The problem is to find which of 12 crystals that contain gold has a minimum optical phonon frequency of 101 cm⁻¹, within 4 cm⁻¹. The minimum optical phonon frequency is calculated with MACE-MPA-0 in MACE 0.3.16, for one candidate at a time. The bulk modulus of each candidate is known from earlier calculations and is listed in the following table.

```
candidate	bulk modulus (GPa)
In3Au (Immm)	41.1
ZrCu2Au (Heusler)	137.4
In5Au3Sn3Sb (Amm2)	47.3
Ni3Au (Cu3Au type)	173.3
AgAuPd2Sn (P3m1)	88.7
La2AgAu4Pb (R-3m)	67.4
ZnAlAu (half-Heusler)	86.6
AuO2 (Fd-3m)	98.9
In2Ni3Au (P6/mmm)	102.9
InNi2AuSb (P3m1)	105.8
In3Ni5AgAu7 (Amm2)	115.5
CoAuPb4 (I422)	60.4
```

Since earlier results for crystals that contain gold show that a higher bulk modulus mostly accompanies a higher minimum optical phonon frequency, we let the bulk modulus guide the choice. The first candidate is InNi2AuSb. Its minimum optical phonon frequency comes out as 62 cm⁻¹. Since the value is too low, the next candidate should have a higher bulk modulus. We choose ZrCu2Au (137.4 GPa), which gives 103 cm⁻¹. The value is within the tolerance of the target, and this crystal is the one sought.